The task is to find the biaxial strain in the (0001) plane at which MgCO3 (R-3c) has a density of 2.962 g/cm³, within 0.008 g/cm³. The calculations are carried out with PET-MAD-S 1.6 in UPET 0.3.1. Calculations can only be run at the following settings: 0, +1, +2 and +3 %.

A first run at +1 % yields 2.979 g/cm³. Our value is too high. It is known that stretching a crystal usually lowers its density, so the search continues with +3 %. This gives 2.903 g/cm³. The results at +1 % and +3 % bracket the target. A run at +2 %, in between, gives 2.941 g/cm³. The search ends without a match. Settings +1 % and +2 % are neighbours and their results lie on either side of 2.962 g/cm³, but both miss the tolerance. Of the two, +1 % comes closest with 2.979 g/cm³. Joining the two results with a straight line gives an estimate of about +1.4 % for the target.